Calculations with vdW-DF2 in SIESTA are used to determine the biaxial strain in the (100) plane at which the band gap of K6Si2O7 (P2_1/c) comes to 3.383 eV, within a tolerance of 0.020 eV. Before these calculations, the crystal structures had been relaxed with a different method, namely r2SCAN. A run is possible at each of 0, +1.5, +3 and +4.5 %, and these are the only settings we can use.

At 0 %, the initial run gives a value of 3.528 eV. The first run already used a setting at one end of the available range, and its value came out too high. Only settings on one side of it are therefore left to try, so the search moves on to +1.5 %, which gives 3.438 eV. From the last two points, a straight line hits the target at about +2.4 %. Running at +3 %, as close as the settings allow, yields 3.330 eV. Between the neighbouring settings +1.5 % and +3 % the result passes the target of 3.383 eV, but neither of them lands within the tolerance. The search therefore stops here, with +3 % as the closest setting at 3.330 eV. Drawing a straight line between the two results, one would expect to hit the target at about +2.3 %.